Which of these 12 crystals of space group I-42m has a refractive index of 2.156? We accept anything within 0.020 and check candidates one by one with PBEsol calculations in VASP.

Each candidate's minimum direct gap is already known from earlier calculations, and the table collects them:

```
candidate,minimum direct gap (eV)
Be2AlCuS4,2.335
Li2ZnSnS4,1.766
ZrTi3O8,2.538
TiSn3O8,2.014
BaSrHf2O6,3.877
ZnBe3O4,4.349
ZrHf2SnO8,3.774
LiLaTi2O6,2.115
Be2InCuS4,1.651
BaSrZr2O6,3.524
Be2GaCuS4,2.378
Mg2AlAgSe4,1.737
```

We can use a trend from earlier results: among crystals of space group I-42m, when the minimum direct gap goes up, the refractive index mostly goes down. So when the refractive index should be lower, we pick a candidate whose minimum direct gap is larger. Our first choice is Be2GaCuS4, and we get 2.585. The result exceeds the target, so a larger minimum direct gap is needed. BaSrHf2O6 has 3.877 eV and gives 2.143. This result is close enough to 2.156, which makes it the crystal we were after.